To identify the strain along [100] under uniaxial stress giving a volume per atom of 11.669 Å³ (tolerance 0.008 Å³) for AlGa4InN6 (Cm), we performed LDA calculations in VASP 6.6.1 at several settings. Runs are available at -1, 0, +1 and +2 % and at no other settings.

We began at 0 %, which yields 11.570 Å³. Because stretching a crystal usually gives it more volume, a result that is too low points towards +2 %. The calculation at that setting gives 11.673 Å³. With the target of 11.669 Å³ now matched within the tolerance, the search ends after two runs.